The question addressed here is at which biaxial strain in the (010) plane the volume per atom of NbSb2 (C2/m) comes to 22.595 Å³, allowing a deviation of 0.030 Å³. Calculations with MACE-MPA-0, run in MACE, are used to answer it. Runs can be carried out at -1.6, -0.8, 0, +0.8 and +1.6 % and at no other settings.

A first calculation at 0 % returns 22.705 Å³. The result up to here was too high. Given that stretching a crystal usually gives it more volume, the appropriate next setting was −0.8 %, and it gave 22.577 Å³. As this lies within the tolerance of the target, the search ended at this point.